Matching a target minimum direct gap among crystals that contain caesium

Among 11 crystals that contain caesium, one with a minimum direct gap of 4.080 eV, within 0.200 eV, was sought. Candidates were calculated one after another with PBE, using GPAW 26.7.0. The crystal structures had been relaxed with PBEsol before these calculations. The mean atomic mass was already known for each candidate and is listed below.

| candidate | mean atomic mass (u) |
|---|---|
| CsCaI3 (Pnma) | 110.7 |
| CsCuBr3 (C222_1) | 87.2 |
| Cs2Sn2Br3Cl3 (P4mm) | 84.9 |
| CsSr2AsI2 (P-6m2) | 106.1 |
| Cs2LiScCl6 (R-3m) | 53.0 |
| CsAs4F13 (I-4) | 37.8 |
| CsCdF3 (cubic perovskite) | 60.5 |
| Cs6ZnCdCl10 (I-42m) | 73.9 |
| Cs2IBrO6 (Cm) | 56.9 |
| Cs2Ge2Br3Cl3 (P4mm) | 75.7 |
| Cs2TeI3Br3 (R3m) | 112.6 |

Among crystals that contain caesium, a higher mean atomic mass had mostly gone with a smaller minimum direct gap in earlier results. The choice was guided by this.

1. First, CsCuBr3 was taken, giving a minimum direct gap of 0.415 eV.
2. The value lay below the target, so CsAs4F13, with a lower mean atomic mass (37.8 u), followed. It gave 5.497 eV.
3. From the last two results, a straight line gave a mean atomic mass of about 51.6 u for the target. Cs2LiScCl6, at 53.0 u, was the nearest remaining crystal and gave 3.890 eV.

This was the crystal sought, and the search ended after three runs.